I looked for the strain along [11-20] under uniaxial stress at which the effective hole mass of Ga4TeSe3 (P3m1) comes to 0.200 mₑ, within 0.006 mₑ, using PBE+rVV10L in VASP. Before these calculations, the structures were relaxed with PBE+D3(BJ), a different method. The available settings for runs are -2.4, -1.2, 0 and +1.2 %, and no others.

Run one, at 0 %: 0.145 mₑ. Too low. One point does not tell which way to move, so the next run is at -2.4 % and gives 0.246 mₑ. From a straight line through the last two points, the target falls at about -1.3 %. At -1.2 %, the nearest setting, the result is 0.200 mₑ. That is within the tolerance of the target, so the search ends here.